A screen of crystals that contain lead by mean nearest-neighbour distance

The task is to find, among 11 crystals that contain lead, one with a mean nearest-neighbour distance of 2.0789 Å, to within 0.0400 Å. Each candidate is calculated separately with LDA in CP2K.

The following table gives the known mean atomic mass of every candidate.

\begin{tabular}{lrr}
\hline
candidate & structure & mean atomic mass (u) \\
\hline
Fe3Pb2 & R-3m & 116 \\
CaMnPb & P4/nmm & 101 \\
PbTiO3 & P4mm & 61 \\
CaPb3 & Cu3Au type & 165 \\
CdPbO3 & R-3c & 74 \\
TiAl2PbO6 & I-42m & 41 \\
PbTiO3 & Amm2 & 61 \\
SiGe2Pb & Cm & 95 \\
ZnPbSe2 & R-3m & 108 \\
Sn3Pb3SeS5 & Cm & 101 \\
MgPbO2 & P4mm & 66 \\
\hline
\end{tabular}

To choose among the candidates, we use what earlier results for crystals that contain lead show: a higher mean atomic mass mostly comes with a larger mean nearest-neighbour distance.

1. We begin with SiGe2Pb. Its mean nearest-neighbour distance comes out as 2.4648 Å.
2. The value is too high. A lower mean atomic mass should help, so MgPbO2 (66 u) is next. Its result is 2.0757 Å.

This crystal meets the target of 2.0789 Å, and the search stops after two runs.